This part of the data set looks for a crystal among 10 crystals that contain selenium whose effective hole mass is 0.58 mₑ, to within 0.03 mₑ. Candidates are calculated one after the other with TPSS in VASP. The crystal structures used here had already been relaxed with PBE before these calculations were run.

For each candidate, the band gap is already available from earlier calculations and is collected in the table that follows.

| candidate | band gap (eV) |
|---|---|
| MgMnSeS (Pmm2) | 1.095 |
| Mg3Zn5Se7S (Pm) | 1.808 |
| Li2TaNbSe6 (R3) | 0.417 |
| CdPbSe2 (P3m1) | 1.157 |
| Ag6BiSbSe6 (R3) | 0.738 |
| Zn2TeSe (P3m1) | 0.625 |
| Cd3Te2Se (P3m1) | 0.453 |
| In2TeSe (Pmn2_1) | 0.731 |
| Li3PSe4 (I-42m) | 2.039 |
| SiSnSe4 (P2) | 1.076 |

For crystals that contain selenium, earlier results show that the band gap and the effective hole mass mostly rise together, with a larger band gap usually meaning a larger effective hole mass. This pattern guided which candidates were tried. For Zn2TeSe, the first crystal tried, the result is 0.23 mₑ. Since the value lies below the target, the search moves to a larger band gap and takes CdPbSe2 (1.157 eV), which yields 0.66 mₑ. A linear estimate from the last two results suggests a band gap of about 1.058 eV. Among the crystals not yet calculated, SiSnSe4 is the closest, at 1.076 eV, and its result is 1.05 mₑ. With SiSnSe4, the result moved the wrong way despite the rule of thumb, so other factors besides the band gap play a part. The search is continued. To bring the value down, the search turns to In2TeSe, which has a smaller band gap of 0.731 eV. Its result is 0.56 mₑ. This crystal is therefore the one the search was looking for, found after four runs.